Target volume per atom of AlGa3As2P2 (Pm) and the corresponding biaxial strain in the (001) plane

A volume per atom of 22.94 Å³, within 0.05 Å³, was sought for AlGa3As2P2 (Pm) by varying the biaxial strain in the (001) plane. All runs were performed with GFN1-xTB in tblite. The settings available for the runs are limited to -1.6, -0.8, 0, +0.8 and +1.6 %.

At -0.8 %, the first calculation yielded 22.45 Å³.

The result up to this point was too low. This, together with the fact that stretching a crystal usually gives it more volume, led to 0 % being calculated next, and 22.70 Å³ was obtained.

A linear estimate from the last two runs places the target near +0.77 %. The run was made at +0.8 %, the closest setting available, and gave 22.94 Å³.

With this, the target was reached to within the tolerance after three runs in total.